Calculations in Quantum ESPRESSO 7.5 with PBEsol are used here. They should find the strain along [0001] under uniaxial stress at which B2SbP (R3m) reaches an elastic constant C13 of 47.2 GPa, within 2.0 GPa. We may pick from -3, -1.5, 0, +1.5 and +3 %. No other setting can be run.

We start at −1.5 %. The result is 49.9 GPa. That is too high. One run does not show which way to go. So a second run follows at −3 %. It gives 57.7 GPa.

That step went the wrong way. So +1.5 %, on the other side, comes next. It gives 35.2 GPa. The target lies between the results at −1.5 % and +1.5 %. So 0 %, between the two, comes next. It gives 42.4 GPa. At this point the search stops. Neither −1.5 % nor 0 % is within the tolerance, although 47.2 GPa lies between their results. The two are neighbours. Closest is −1.5 %, with 49.9 GPa. Interpolating linearly gives about −1.0 % for the target.